This search concerns Y2TaN3O (Immm). We want the pressure at which its band gap is 0.41 eV, within 0.01 eV. All runs use r2SCAN in the unnamed plane-wave code. Only the settings 0, 5, 10 and 15 GPa can be used for the runs.

Run 1 is at 0 GPa. We get 0.58 eV. The first run used the setting at one end of the range, and its value is too high. Only settings on one side are left. The next run uses 10 GPa. It gives 0.47 eV. From the last two runs, a straight line points to about 15.5 GPa. We use 15 GPa, the nearest available setting. The result is 0.41 eV. The result is within the tolerance. The search is done.